**A worked search: the surface energy of films that contain indium**

In this example we had 11 films that contain indium and wanted to find one with a surface energy of 0.610 J/m², within 0.020 J/m². We calculated the surface energy with MACE-MPA-0 in MACE 0.3.16, one candidate at a time.

The mean nearest-neighbour distance of each candidate was already known from earlier calculations. We listed these values in the table below.

| candidate | crystal structure | film | mean nearest-neighbour distance (Å) |
|---|---|---|---|
| GaIn2Te3(100) | C2/m | 12.8 Å | 2.929 |
| CaAlInO4(11-20) | R3m | 8.5 Å | 1.981 |
| InN(001) | rock salt | 7.0 Å | 2.340 |
| AlIn2Sb3(100) | I-4m2 | 4.6 Å | 2.755 |
| GaInTe2(11-20) | R-3m | 8.6 Å | 2.892 |
| AlGaIn2Sb4(11-20) | P3m1 | 6.7 Å | 2.724 |
| Ga2InSbP2(100) | I-4m2 | 8.2 Å | 2.460 |
| InP(001) | rock salt | 8.3 Å | 2.715 |
| AlInTeC(11-20) | R3m | 5.3 Å | 2.251 |
| Al3In2Sb5(11-20) | R3m | 4.5 Å | 2.690 |
| LuInO3(100) | C2/m | 5.8 Å | 2.157 |

Our choice was guided by earlier results for films that contain indium. In those, a larger mean nearest-neighbour distance had mostly come with a lower surface energy. We began with InP(001) and obtained a surface energy of 0.288 J/m². We were below the target. Following the rule of thumb, we tried AlInTeC(11-20), whose mean nearest-neighbour distance of 2.251 Å is smaller. The result was 0.560 J/m². Using a linear estimate from the last two results, we expected the target at a mean nearest-neighbour distance of about 2.166 Å. Among the remaining candidates, LuInO3(100) was nearest, at 2.157 Å. It gave 0.842 J/m². At this point the search stopped without a match. Based on the results so far and the rule that guided the search, the crystal we wanted should have had a mean nearest-neighbour distance between 2.157 Å and 2.251 Å, but none of the untried candidates fell in that range. The closest result came from AlInTeC(11-20), with 0.560 J/m².